Adjusting uniaxial strain along z to reach a target volume per atom in Ca (fcc)

We want the uniaxial strain along z at which Ca (fcc) has a volume per atom of 40.36 Å³, to within 0.08 Å³. The runs below use PBEsol in the unnamed plane-wave code. For this question, the choice is limited to -3, -2.5, -2, -1.5, -1, -0.5, 0, +0.5, +1, +1.5, +2, +2.5 and +3 %, since those are the only settings at which runs are possible.

We start at 0 %. This gives 40.60 Å³. At this point the result is too high. It is known that stretching a crystal usually gives it more volume. Following that, the next run uses −2 %, and the value there is 39.79 Å³. Drawing a straight line through the last two results, the target falls at about −0.59 %. The nearest setting we can use is −0.5 %. It gives 40.40 Å³. This falls inside the tolerance, so no further runs are needed. In total the search took three runs.